**Substitution energy among silver-doped crystals**

We seek, among 10 silver-doped crystals, a crystal whose substitution energy is 2.75 eV to within 0.20 eV. Each candidate is calculated in turn using PBEsol in the unnamed code. For each candidate, the distance to the site's neighbours from earlier calculations is:

```
candidate	crystal structure	defect	mean distance to neighbours (Å)
ZrTiCu2	Cm	Ag-doped, cell of 24 atoms	2.77
MgZnO2	Pmc2_1	Ag-doped, cell of 32 atoms	2.19
BiFeO3	R3c	Ag-doped, cell of 30 atoms	2.49
ZnO	zinc blende	Ag-doped, cell of 32 atoms	2.20
ZnTe	wurtzite	Ag-doped, cell of 36 atoms	2.70
Ge2SnO6	C2	Ag-doped, cell of 36 atoms	2.00
BeSe	zinc blende	Ag-doped, cell of 54 atoms	2.48
AlCu	C2/m	Ag-doped, cell of 30 atoms	2.65
Cd3Hg3Te4Se2	Cm	Ag-doped, cell of 24 atoms	2.70
MnNi	CsCl type	Ag-doped, cell of 32 atoms	2.58
```

Earlier results for silver-doped crystals show that those with a larger distance to the site's neighbours mostly have a lower substitution energy. This guides the choice of the next candidate.

1. For Ag-doped Cd3Hg3Te4Se2, the first candidate, the calculation gives 0.55 eV.
2. This is too low, so a crystal with a smaller distance to the site's neighbours is tried next: Ag-doped BeSe, whose distance to the site's neighbours is 2.48 Å. It gives 2.74 eV.

The search therefore ends with this crystal.